### Finding the right biaxial strain in the (0001) plane for a chosen minimum optical phonon frequency in GaAlSb2 (R3m)

We want the biaxial strain in the (0001) plane at which GaAlSb2 (R3m) has a minimum optical phonon frequency of 46.19 cm⁻¹, to within 0.20 cm⁻¹, and we find it with PET-OMAD-S calculations in UPET 0.3.1. Runs are possible at -2.4, -1.2, 0, +1.2 and +2.4 %, and at no other settings.

At 0 %, the first calculation comes out at 46.75 cm⁻¹. It is too high so far, but one run alone cannot tell us which way to move. A second run at -1.2 % gives 46.13 cm⁻¹. That is within the tolerance, so the search ends here after two runs. Interpolated between the runs, the precise point for 46.19 cm⁻¹ lies near -1.08 %.